### Finding the biaxial strain in the (0001) plane that gives In4Te2SeS (P3m1) a chosen density

Which biaxial strain in the (0001) plane gives In4Te2SeS (P3m1) a density of 5.377 g/cm³ within 0.005 g/cm³? Runs with PBE+D3(BJ) in SIESTA 5.4.2 answer this. The available settings are limited to -1.5, -1, -0.5 and 0 %.

At 0 % the value is 5.351 g/cm³. As stretching a crystal usually lowers its density, a value that is too low points to −1 %. That run gives 5.411 g/cm³.

By a straight line through the last two runs, the target lies at about −0.43 %. Run at −0.5 %, the nearest available: 5.377 g/cm³. That matches 5.377 g/cm³ within tolerance, and the search stops here, after three runs.